Calculations with rev-vdW-DF2 in VASP 6.6.1 serve to determine the biaxial strain in the (0001) plane at which Ge2Sb2Te5 (P-3m1) reaches a density of 6.315 g/cm³, within 0.007 g/cm³. Calculations can be carried out only at the following settings: -2.25, -1.5, -0.75 and 0 %.

At 0 %, the first run gives 6.278 g/cm³. So far the result is too low, and stretching a crystal usually lowers its density. This points to -1.5 % as the next setting, which yields 6.368 g/cm³.

Using a straight line through the last two runs, the estimate is about -0.62 %. The nearest setting, -0.75 %, yields 6.320 g/cm³. This is within the tolerance of the target, and the search ends.

All runs described above are listed below in the order in which they were made.

| strain (%) | density (g/cm³) |
|---|---|
| 0 | 6.278 |
| -1.5 | 6.368 |
| -0.75 | 6.320 |